A search among crystals that contain tin for a target maximum zone-centre phonon frequency without LO shift

This section searches 12 crystals that contain tin for one whose maximum zone-centre phonon frequency without LO shift equals 698.7 cm⁻¹, allowing a deviation of 20.0 cm⁻¹. Each candidate is calculated separately in MACE with MACE-MPA-0. Previous calculations have established the mean nearest-neighbour distance of each candidate. The table below presents these values.

| candidate | structure | mean nearest-neighbour distance (Å) |
|---|---|---|
| SiSn2N4 | spinel | 1.93 |
| Ba3Ti2SnO9 | Amm2 | 2.15 |
| Sc2SnPbO6 | Pmn2_1 | 2.14 |
| SiSnPbO6 | P2 | 1.79 |
| ZnSnPb2Te4 | P2/m | 3.09 |
| NiCuAg4Sn2 | Pmm2 | 2.80 |
| Ag2AuSn | Amm2 | 2.97 |
| Li4Au2SnPb | R3m | 2.81 |
| Ga4CdSnO8 | F-43m | 2.07 |
| In3Pd8Sn | P-6m2 | 2.71 |
| AgPd2Sn | F-43m | 2.83 |
| YVNi2Sn2 | R3m | 2.53 |

Among crystals that contain tin, a larger mean nearest-neighbour distance has generally been found to accompany a lower maximum zone-centre phonon frequency without LO shift in earlier results. The selection of candidates is guided accordingly.

The search begins with Ga4CdSnO8, for which the calculation gives 604.4 cm⁻¹. This value is too low, so a crystal with a smaller mean nearest-neighbour distance is considered next: SiSn2N4, whose mean nearest-neighbour distance is 1.93 Å. It gives 707.5 cm⁻¹. This crystal is therefore the one that was sought, and the search ends after two runs.